### Which of the crystals with the fluorite structure has the wanted minimum optical phonon frequency?

We have 8 crystals with the fluorite structure and want one with a minimum optical phonon frequency of 254 cm⁻¹, within 6 cm⁻¹. The minimum optical phonon frequency is calculated for one candidate at a time, with PBEsol using the unnamed plane-wave code.

For each candidate we already know the mean atomic mass, as the following table shows.

\begin{tabular}{lr}
\hline
candidate & mean atomic mass (u) \\
\hline
ZrS2 & 52 \\
PtSi2 & 84 \\
ZnIn2 & 98 \\
SrF2 & 42 \\
CdF2 & 50 \\
LiGa2 & 49 \\
CrSi2 & 36 \\
TiF2 & 29 \\
\hline
\end{tabular}

The choice is guided by earlier results for crystals with the fluorite structure. In these, a higher mean atomic mass mostly comes with a lower minimum optical phonon frequency.

The search starts with CdF2, which gives 215 cm⁻¹. As the value falls short of the target, a crystal with a lower mean atomic mass is chosen next. This is CrSi2, at 36 u, and the result is 252 cm⁻¹. This crystal therefore meets the target, and the search stops after two runs.